For GaAlAs2 (R3m), the question is which biaxial strain in the (0001) plane yields a band gap of 1.467 eV within 0.030 eV. Calculations with HSE06@PBE, carried out in GPAW 26.7.0, provide the answer. The geometries were taken from an earlier relaxation with PBE. Calculations are available only at the following settings: -1, 0, +1 and +2 %.

At 0 %, the initial run returns 1.363 eV.

Being below the target, this result calls for a second run to fix the direction. At -1 %, the value is 1.477 eV.

This meets the target of 1.467 eV within the tolerance, which concludes the search after two runs.